Among 14 crystals of space group C2/c, which one has a minimum direct gap of 2.1 eV, to within 0.2 eV? Each candidate is calculated in turn with PBE, using VASP. From previous calculations we already know the mean nearest-neighbour distance of each candidate. These values are collected in the following table.

| candidate | mean nearest-neighbour distance (Å) |
|---|---|
| Na2PbO2 | 2.222 |
| ZrSi2O6 | 1.676 |
| TiGa2O5 | 1.930 |
| TiSi2O6 | 1.659 |
| HfSi2O6 | 1.674 |
| CaAlF5 | 1.876 |
| InAuO3 | 2.049 |
| LiTaO3 | 1.974 |
| Si5Sn3 | 2.461 |
| NaAlSi2O6 | 1.730 |
| K3GaP2 | 2.744 |
| Ag2PbO2 | 2.140 |
| Y2GeO5 | 1.933 |
| AuSbS2 | 2.382 |

Previous work on crystals of space group C2/c shows that a larger mean nearest-neighbour distance mostly comes with a smaller minimum direct gap, which gives us a sensible order in which to try the candidates.

1. First, HfSi2O6 is calculated, giving a minimum direct gap of 5.5 eV.
2. The value lies above the target, and the next choice is therefore Na2PbO2, with a larger mean nearest-neighbour distance of 2.222 Å. Its result is 2.0 eV.

That is within the tolerance, so the search ends here after two runs.